## Films that contain scandium and their minimum direct gaps: finding a match

We have 12 films that contain scandium and want one whose minimum direct gap is 1.89 eV, plus or minus 0.07 eV. One candidate at a time, we calculate it with LDA in VASP.

Each candidate's mean nearest-neighbour distance is already known from earlier calculations, and the table shows them.

```
candidate         crystal structure                    film  mean nearest-neighbour distance (Å)
ScAlCu2O4(11-20)              P-3m1                   6.0 Å                               1.8233
LaYSc2O6(010)                    Cm                   6.8 Å                               2.0324
ScIn3Te2S2(100)                   –   8 Å, S at the surface                               2.7409
ScInO3(11-20)                   R3c                   5.4 Å                               2.0245
Sc2GeTe2Se2(100)               Imm2                   5.6 Å                               2.5908
LuScAl2N4(110)                    –  8 Å, Lu at the surface                               2.0416
YScAl2N4(110)                     –   8 Å, Y at the surface                               2.0426
ScAlN2(10-10)                  R-3m                   3.5 Å                               1.9351
CsSc3Au2Te6(110)               C2/m                  12.0 Å                               2.8021
ScIn3Te2Se2(100)                  –  8 Å, Se at the surface                               2.8093
ScIn3Te4(100)                     –  8 Å, Te at the surface                               2.9106
Sc2InN3(11-20)                 P3m1                   3.4 Å                               1.9863
```

The choice is guided by earlier results for films that contain scandium, in which a larger mean nearest-neighbour distance mostly came with a smaller minimum direct gap.

1. Let's begin with ScIn3Te4(100). Its minimum direct gap is 0.75 eV.
2. The value is below the target, so we move to YScAl2N4(110), with its smaller mean nearest-neighbour distance of 2.0426 Å. It gives 0.21 eV.
3. Against what the rule of thumb suggests, YScAl2N4(110) takes us further from the target, which shows the mean nearest-neighbour distance isn't the whole story. Since that's too low, we look for a smaller mean nearest-neighbour distance. For ScAlCu2O4(11-20) the mean nearest-neighbour distance is 1.8233 Å, and the result is 1.86 eV.

That meets the target: ScAlCu2O4(11-20) gives 1.86 eV, after three runs in total.